## Finding the biaxial strain in the (010) plane that gives LaAuO2 (Pnnm) a target density

Target: a density of 9.07 g/cm³ ± 0.01 g/cm³ for LaAuO2 (Pnnm). The setting varied is biaxial strain in the (010) plane, and each run is a PBEsol calculation in VASP 6.6.1. The available settings are limited to 0, +0.5, +1 and +1.5 %.

Run 1 is at 0 % and gives 9.24 g/cm³. The current value is too high, and stretching a crystal usually lowers its density. The search therefore continued with +0.5 %, which produced 9.19 g/cm³. A straight line through the last two runs reaches the target at about +1.70 %. The nearest available setting is +1.5 %, which gives 9.07 g/cm³. That lies close enough to 9.07 g/cm³, and the search stops after three runs.